Search among 12 crystals that contain cobalt for a volume per atom of 15.5 Å³, tolerance 0.1 Å³. Method: r2SCAN in VASP, one candidate per run. The search starts from the known mean atomic mass of each crystal, listed here.

| candidate | mean atomic mass (u) |
|---|---|
| Hf3Co3Si2Ge (P-6) | 93.45 |
| Lu2Co5RuB4 (Cmmm) | 65.74 |
| ZrCo2 (cubic Laves) | 69.70 |
| CoPt3Ge4 (Pm) | 116.84 |
| FeCo3 (P4/mmm) | 58.16 |
| CoRuMo2 (P3m1) | 87.98 |
| Co3NiSi8 (Cmmm) | 38.35 |
| FeCo (WC type) | 57.39 |
| Co2Pt2SiGe3 (Pm) | 94.25 |
| ZnCo2Si (P4/mmm) | 52.83 |
| Co5Pd3 (Amm2) | 76.74 |
| CoAg (R-3m) | 83.40 |

Earlier results on crystals that contain cobalt are used here. In that group, the volume per atom is mostly larger where the mean atomic mass is higher.

Run 1 is CoRuMo2. The volume per atom comes out at 14.1 Å³. The value falls short. A crystal with a higher mean atomic mass should help. CoPt3Ge4, at 116.84 u, gives 15.5 Å³. This is the crystal in question, and the search is done.